The question in this part is which of 11 crystals of the NiAs type has a volume per atom of 11.68 Å³, within 0.50 Å³, where the volume per atom is calculated for one candidate at a time with rev-vdW-DF2 in CP2K 2026.2. The mean atomic mass of every candidate is already known and is listed in the table below.

\begin{tabular}{lr}
\hline
candidate & mean atomic mass (u) \\
\hline
AlRu & 64 \\
GaSe & 74 \\
AuSn & 158 \\
IrPb & 200 \\
InSn & 117 \\
ZnS & 49 \\
InN & 64 \\
PtBi & 202 \\
HfN & 96 \\
ScN & 29 \\
PtSn & 157 \\
\hline
\end{tabular}

Among crystals of the NiAs type, previous results suggest that when the mean atomic mass is higher, the volume per atom is mostly larger too, so this relation was used to select candidates. The first candidate is IrPb, whose volume per atom comes out as 22.23 Å³. The result is too high, which points to a lower mean atomic mass. The next candidate is therefore HfN, with a mean atomic mass of 96 u, and it gives 11.90 Å³. That is within the tolerance, which identifies this crystal as the one being searched for.